We have 8 crystals of three elements and want one with a formation energy of -0.9154 eV/atom, allowing 0.0300 eV/atom. Calculations with AM05+SOC in VASP are made for one candidate at a time.

Earlier calculations give the following values of mean nearest-neighbour distance for the candidates.

```
candidate              mean nearest-neighbour distance (Å)
Al2PtRu (P4/mmm)                                     2.598
HfPtSi (half-Heusler)                                2.608
MgZnSn (half-Heusler)                                2.756
MgAuSn (half-Heusler)                                2.774
Al2PtW (P4/mmm)                                      2.657
MgCuSn (half-Heusler)                                2.667
MgAgSn (half-Heusler)                                2.792
Al2PtMo (P4/mmm)                                     2.663
```

Among crystals of three elements, a larger mean nearest-neighbour distance has mostly gone together with a higher formation energy in earlier results, and this guides our choice.

The search opens with MgCuSn. Its formation energy is -0.1673 eV/atom. The result is above the target. We therefore try Al2PtRu, with a smaller mean nearest-neighbour distance of 2.598 Å, and obtain -0.9054 eV/atom. This crystal meets the requirement, which completes the search.